Here the question is which of 16 crystals that contain silicon reaches a density of 3.227 g/cm³, within 0.200 g/cm³. The candidates are calculated with PBEsol in VASP, one at a time. We start from the mean atomic mass, which is known for all candidates. It is listed here:

```
candidate  structure  mean atomic mass (u)
Si3N4         P6_3/m                    20
SiO2          I4/mmm                    20
LuSi2         P6/mmm                    77
HfSi            Pnma                   103
Ti5Si            R32                    45
Si5Ge           P3m1                    36
SiGe           P-6m2                    50
LaMg2Si2      P4/mmm                    49
BaAlSi         P-6m2                    64
NiSi              Cm                    43
Si7C              Cm                    26
Si3N4           P31c                    20
Si3SnO8         Cmmm                    28
CaSiI6           R-3                   104
ZnSiP2         I-42d                    39
CoSi2         P6/mmm                    38
```

Earlier results for crystals that contain silicon show that those with a higher mean atomic mass mostly have a higher density, and this guides the choice of candidates.

1. Our first choice is NiSi, and its density turns out to be 6.287 g/cm³.
2. Too high. Si3N4 (P6_3/m), with a lower mean atomic mass of 20 u, comes next. It yields 3.172 g/cm³.

This matches the target within the tolerance, so this crystal is the one we were looking for.